To find the pressure that brings the lattice parameter a of NaZnHBr2 (Pmmm) to 3.3836 Å (within 0.0100 Å), a series of MACE-MPA-0 calculations was run in MACE. Only the following settings can be checked: 0, 5, 10 and 15 GPa.

A first calculation at 15 GPa returns 3.3346 Å.

The value so far is too low. Since pressure usually shortens the lattice parameters, the next run moves to 10 GPa, which gives 3.3854 Å. That is within tolerance of the target, so the search stops here.